## Adjusting volume per atom to set the pressure of HgTe (zinc blende)

Calculations with revPBE in the unnamed plane-wave code were used to find the volume per atom that brings the pressure of HgTe (zinc blende) to 1.4 GPa within 0.3 GPa. Calculations are available only at 33.215, 33.495, 34.697, 36.588, 37.348, 38.035, 38.111 and 39.635 Å³.

The search starts at 38.111 Å³, with a result of 0.0 GPa. The value obtained so far is too low, and a smaller volume means a higher pressure. The search therefore moved to 38.035 Å³, where the result is 0.1 GPa. From a straight line through the previous two runs, the target is expected at about 37.047 Å³. The next run was therefore made at 37.348 Å³ and gives 0.6 GPa. A linear estimate based on the last two runs gives about 36.249 Å³. Of the available settings, 36.588 Å³ is closest. It yields 1.4 GPa. The deviation from the target of 1.4 GPa is within the tolerance, and the search ends after four runs.